The aim here is to find the strain along [0001] under uniaxial stress at which the density of TaNb3N4 (P-6m2) reaches 9.95 g/cm³, within 0.01 g/cm³. The calculations use PET-OMAD-S in UPET. Calculations were possible only at -1.5, -0.75, 0, +0.75 and +1.5 %.

At +0.75 %, the first calculation gives 9.99 g/cm³. The value so far is too high. Since stretching a crystal usually lowers its density, the next setting should lie on the side that corrects this, so we try +1.5 %, which gives 9.95 g/cm³. Since the result now agrees with the target within the tolerance, no further runs are needed.